## Picking one of the crystals that contain niobium by its density of states near the Fermi level

Question: which of 11 crystals that contain niobium reaches a density of states near the Fermi level of 0.301 states/eV per atom, within 0.020 states/eV per atom? Candidates are taken one by one and calculated with LDA in SIESTA.

From previous calculations, the volumes per atom of the candidates are:

\begin{tabular}{lr}
\hline
candidate & volume per atom (Å³) \\
\hline
HfTa2NbC4 (Cm) & 11.1 \\
Ta2NbGe6 (C222) & 15.6 \\
NbV3 (P4/mmm) & 13.9 \\
NbReSe2S2 (P3m1) & 18.5 \\
NbMoSi4 (Cmmm) & 13.7 \\
NbWTe4 (Cm) & 24.8 \\
NbRhIr2 (P4/mmm) & 14.2 \\
NbCrS4 (Cmmm) & 17.8 \\
NbSbP2I2 (P-6m2) & 23.3 \\
TiNbSiC (R3m) & 13.1 \\
KYNb2O6 (I-42m) & 12.1 \\
\hline
\end{tabular}

Earlier results for crystals that contain niobium show that those with a larger volume per atom mostly have a higher density of states near the Fermi level. This guides the choice of the next candidate.

The first candidate is KYNb2O6, with a density of states near the Fermi level of 0.372 states/eV per atom. Above the target. Next is HfTa2NbC4, with a volume per atom of 11.1 Å³, which is smaller. The calculation gives 0.293 states/eV per atom. HfTa2NbC4 comes out at 0.293 states/eV per atom, close enough to 0.301 states/eV per atom. In total two runs were needed.